### Searching among crystals of space group R3m for a crystal with a chosen density

Which of 9 crystals of space group R3m has a density of 5.69 g/cm³, to within 0.09 g/cm³? The density is calculated for one candidate after another with vdW-DF-cx in SIESTA.

For all candidates the mean atomic mass is known in advance, as the table shows.

```json
[
  {"candidate": "Mg2Zn5O7", "mean atomic mass (u)": 34.82},
  {"candidate": "BeSiAs2", "mean atomic mass (u)": 46.74},
  {"candidate": "Ge2BiSbTe5", "mean atomic mass (u)": 123.78},
  {"candidate": "HfSi3SnC3", "mean atomic mass (u)": 52.19},
  {"candidate": "BiSbS3", "mean atomic mass (u)": 85.38},
  {"candidate": "Mg4SiPb", "mean atomic mass (u)": 55.42},
  {"candidate": "Ge2BiSbSe5", "mean atomic mass (u)": 96.76},
  {"candidate": "Ge2BiSbS5", "mean atomic mass (u)": 70.70},
  {"candidate": "AgInTe2", "mean atomic mass (u)": 119.47}
]
```

For crystals of space group R3m, earlier results indicate that density is mostly higher where mean atomic mass is higher. The search uses this to pick candidates. The first candidate is Mg4SiPb, with a density of 3.84 g/cm³. Too low. Next is AgInTe2, whose mean atomic mass of 119.47 u is higher, with a result of 5.89 g/cm³. Since the result is too high, Ge2BiSbSe5 is chosen next for its lower mean atomic mass of 96.76 u, and it gives 6.00 g/cm³. That is further from the target than before, so the mean atomic mass of Ge2BiSbSe5 did not predict it well. The search continues. Since the result is above the target, BiSbS3 is chosen next for its lower mean atomic mass of 85.38 u. Its result is 5.69 g/cm³. After four runs, BiSbS3 gives 5.69 g/cm³, which is close enough to 5.69 g/cm³.